Among 12 point defects in crystals that contain gallium, one is sought whose change in volume per atom lies within 0.100 % of 0.447 %. Candidates are calculated one after the other, using GFN1-xTB in tblite. Earlier calculations give the distance to the site's neighbours of each candidate. They are listed below.

| candidate | crystal structure | defect | mean distance to neighbours (Å) |
|---|---|---|---|
| AlGa5As6 | P3m1 | Pb-doped, cell of 36 atoms | 2.783 |
| AlGaInAs3 | P3m1 | Cd-doped, cell of 24 atoms | 2.655 |
| GaAlP2 | Pmc2_1 | Mg-doped, cell of 32 atoms | 2.500 |
| Ga2AsP | Cm | 11.1% Se, −0.75% biaxial strain in the (11-20) plane | 2.555 |
| Al4Ga3As7 | R3m | Sn-doped, cell of 42 atoms | 2.687 |
| Al3Ga3AsP5 | Cm | Pb-doped, cell of 24 atoms | 2.739 |
| Ga2InAs2P | P3m1 | 5.56% Si | 2.313 |
| Al3Ga3As2P4 | Pmm2 | Sb-doped, cell of 24 atoms | 2.599 |
| AlGa4As5 | Imm2 | Ge-doped, cell of 30 atoms | 2.577 |
| Al2Ga2AsP3 | Pm | 25% Pb, +3.6% biaxial strain in the (100) plane | 2.709 |
| Al2GaAs3 | P3m1 | 25% Si | 2.366 |
| Ga2InAsP2 | P3m1 | Se-doped, cell of 24 atoms | 2.606 |

Earlier results for point defects in crystals that contain gallium show that a larger distance to the site's neighbours mostly goes with a larger change in volume per atom. This guides the choice of candidates. The first run is for Al2Ga2AsP3 with 25% Pb. Its change in volume per atom is 2.969 %. This is too high. A crystal with a smaller distance to the site's neighbours is next: Al2GaAs3 with 25% Si, with 2.366 Å. It gives 0.288 %. This is too low. A crystal with a larger distance to the site's neighbours is next: Mg-doped GaAlP2, with 2.500 Å. It gives 0.437 %. This crystal is the match. The search took three runs.